## Which of the crystals that contain aluminium has the maximum zone-centre phonon frequency without LO shift we are after

Which of the 14 crystals that contain aluminium has a maximum zone-centre phonon frequency without LO shift of 259.53 cm⁻¹, give or take 30.00 cm⁻¹? I checked one candidate at a time with r2SCAN+rVV10 calculations in the unnamed code.

Here is the volume per atom for each candidate, taken from earlier calculations:

\begin{tabular}{lr}
\hline
candidate & volume per atom (Å³) \\
\hline
SrHfAl2O6 (P4/mmm) & 9.9 \\
AlGeTe3 (P-31m) & 29.9 \\
AlSiTe3 (P-31m) & 29.2 \\
AlPbTe3 (P-31m) & 31.5 \\
Y2ScAlO6 (P-6m2) & 12.6 \\
Al4Se3S (P3m1) & 24.2 \\
AlGaPN (P3m1) & 15.4 \\
NbAlO4 (Pbcn) & 10.0 \\
RbKAl2H8 (Cmmm) & 11.8 \\
HfAl2PbO6 (P4/mmm) & 10.1 \\
Ca4TaNbAl2O12 (I4/mmm) & 11.5 \\
AlInBN3 (P3m1) & 10.5 \\
AlOs2Mo (Heusler) & 14.2 \\
AlSnTe3 (P-31m) & 32.3 \\
\hline
\end{tabular}

The guide here was a trend from earlier results for crystals that contain aluminium, in which a larger volume per atom mostly comes with a lower maximum zone-centre phonon frequency without LO shift.

1. The first candidate was AlOs2Mo, and its maximum zone-centre phonon frequency without LO shift came out as 325.22 cm⁻¹.
2. The value was above the target. Going to a larger volume per atom meant AlGaPN, at 15.4 Å³, which gave 678.42 cm⁻¹.
3. For AlGaPN the result went the opposite way from what the volume per atom suggested, so the volume per atom is not the only factor. To bring the value down, I chose AlSiTe3, with a larger volume per atom of 29.2 Å³, and it gave 508.22 cm⁻¹.
4. With the result too high, AlPbTe3 came next because of its larger volume per atom (31.5 Å³). It gave 248.91 cm⁻¹.

Since this is within the tolerance, this crystal is the answer, found after four runs.